It was to be found which of 12 tungsten-doped crystals reaches a maximum gap near the Fermi level of 4.6 eV, within 0.1 eV. For this, the candidates were calculated one at a time with r2SCAN, using the unnamed plane-wave code.

Listed below is the distance to the site's neighbours of each candidate, taken from earlier calculations.

| candidate | crystal structure | defect | mean distance to neighbours (Å) |
|---|---|---|---|
| PbSb2O6 | P-31m | W-doped, cell of 54 atoms | 1.9680 |
| Ca2NbBiO6 | Amm2 | W-doped, cell of 40 atoms | 1.8256 |
| SiC | P6_3mc | W-doped, cell of 32 atoms | 2.0253 |
| BaMoO4 | I4_1/a | W-doped, cell of 24 atoms | 1.7831 |
| ZnTe | zinc blende | W-doped, cell of 32 atoms | 2.6356 |
| ZnSnP2 | I-42d | W-doped, cell of 32 atoms | 2.3676 |
| CaMoO4 | I4_1/a | W-doped, cell of 48 atoms | 1.7878 |
| ZnS | P6_3mc | W-doped, cell of 32 atoms | 2.3319 |
| MoO3 | P2_1/c | W-doped, cell of 32 atoms | 1.9438 |
| LaAlO3 | R-3c | W-doped, cell of 40 atoms | 2.0532 |
| ZrO2 | P2_1/c | W-doped, cell of 24 atoms | 2.1094 |
| TaAlO4 | Pbcn | W-doped, cell of 48 atoms | 1.9859 |

Earlier results for tungsten-doped crystals show that those with a larger distance to the site's neighbours mostly have a smaller maximum gap near the Fermi level, and this was used to guide the choice of candidates. The first candidate taken was W-doped Ca2NbBiO6, and its maximum gap near the Fermi level came out as 2.1 eV. To bring the result up, W-doped BaMoO4 was taken next, as its distance to the site's neighbours of 1.7831 Å is smaller. It gave 4.6 eV. This lies within the tolerance, and the search was stopped after two runs, with this crystal as the result.